**Finding the pressure that gives NaBiS2 (P4/mmm) the wanted lattice parameter a**

The task is to find the pressure that brings the lattice parameter a of NaBiS2 (P4/mmm) to 4.010 Å, within 0.004 Å, using PBEsol in VASP. Our options for the calculation are 0, 1, 2, 3 and 4 GPa. Any answer has to be one of these.

At 0 GPa, the first calculation comes out at 4.035 Å.
We are too high at this point. The physics helps here: pressure usually shortens the lattice parameters. So we move to 1 GPa, and that gives 4.012 Å.
So we are within the tolerance of the target and can stop here.